Which of the crystals of four elements has the wanted minimum direct gap

Which of 9 crystals of four elements has a minimum direct gap of 0.9 eV, within 0.1 eV? Calculations in VASP with PBE+rVV10L answer this, one candidate after another. All structures had already been relaxed with rVV10. This is a different method from the one used for the values. For every candidate, the mean atomic mass is known beforehand. The following table gives it.

| candidate | structure | mean atomic mass (u) |
|---|---|---|
| WMoTe2Se2 | P-6m2 | 115.49 |
| WMo3Se6S2 | P3m1 | 84.14 |
| AlGaB2P4 | Pmm2 | 30.28 |
| GeSb2Te2Se2 | R3m | 104.18 |
| AlGaB2N4 | Pmm2 | 21.79 |
| AlGaB2As4 | Pmm2 | 52.25 |
| GaAsP2Se6 | R3 | 68.04 |
| ScGe2SbTe5 | P3m1 | 105.55 |
| Ge2BiSbTe5 | P3m1 | 123.78 |

Earlier results for crystals of four elements show a pattern. Those with a higher mean atomic mass mostly have a smaller minimum direct gap. This guides our choice among them.

WMo3Se6S2 is the first candidate. It gives a minimum direct gap of 0.7 eV.

The result is too low. The search moves to a lower mean atomic mass. The next candidate is GaAsP2Se6, at 68.04 u. It yields 0.9 eV.

This crystal meets the target within the tolerance. No further candidates are needed.